### Biaxial strain in the (001) plane required for a given density of TiNb2MoC2 (Cm)

For TiNb2MoC2 (Cm), the biaxial strain in the (001) plane is adjusted until the calculated density lies within 0.020 g/cm³ of 7.523 g/cm³. All runs use MACE-MPA-0 in MACE. Runs can be performed at -4.5, -3, -1.5 and 0 %, and at no other setting.

Run 1: at 0 %, result 7.371 g/cm³.

The current result is too low, and stretching a crystal usually lowers its density. The search therefore moves to -1.5 %. Result: 7.459 g/cm³.

From the last two runs a linear estimate gives about -2.6 %, so the next run is at -3 %, the nearest setting to it. It returns 7.560 g/cm³.

The search ends without a setting within the tolerance. The neighbouring settings -3 % and -1.5 % give results on either side of 7.523 g/cm³. The nearest result is that of -3 %, 7.560 g/cm³. A straight line between the two results gives the target at approximately -2.5 %.